For InP (zinc blende), the biaxial strain in the (001) plane is adjusted until the density comes to 4.577 g/cm³, within 0.009 g/cm³. The density is calculated with PBE in CP2K. Runs are available only at -2, -1, 0, +1 and +2 %.

The search starts at 0 %. The result is 4.550 g/cm³. So far the result is too low. Because stretching a crystal usually lowers its density, the search moved to -2 %. That run gave 4.640 g/cm³.

A linear estimate from the last two runs puts the target near -0.6 %. The closest setting is -1 %, which gives 4.594 g/cm³. The settings -1 % and 0 % are neighbours. The target of 4.577 g/cm³ lies between their results. Neither result is within the tolerance. The closer one is -1 %, with 4.594 g/cm³. A straight line between the two results reaches the target at about -0.6 %.